Among 13 crystals of three elements, we seek one with a mean nearest-neighbour distance of 3.38 Å ± 0.04 Å, computing candidates in turn with r2SCAN using the unnamed plane-wave code. For guidance, the mean atomic mass of each candidate is listed:

| candidate | structure | mean atomic mass (u) |
|---|---|---|
| GaCuTe2 | R3m | 97.1 |
| CdPbSe2 | P4/mmm | 119.4 |
| Ti2AlN3 | C2/m | 27.5 |
| Ga5Sb4P | P4/mmm | 86.7 |
| GeSeS | P4/mbm | 61.2 |
| ScIn3N4 | P-43m | 55.7 |
| LaGaO3 | R-3c | 51.3 |
| CrCuS2 | P-3m1 | 44.9 |
| SnSb2O6 | R3 | 50.9 |
| ZrSnO3 | R3m | 51.6 |
| Ti3W3Si4 | Amm2 | 80.7 |
| SrCrO3 | cubic perovskite | 37.5 |
| CsSnI3 | cubic perovskite | 126.5 |

Among crystals of three elements, a higher mean atomic mass has mostly gone with a larger mean nearest-neighbour distance in earlier results, and this guides the search.

SrCrO3 is tried first, with a mean nearest-neighbour distance of 2.06 Å.

The value is too low. CsSnI3, with a higher mean atomic mass (126.5 u), gives 3.37 Å.

The search stops here: this is the crystal sought.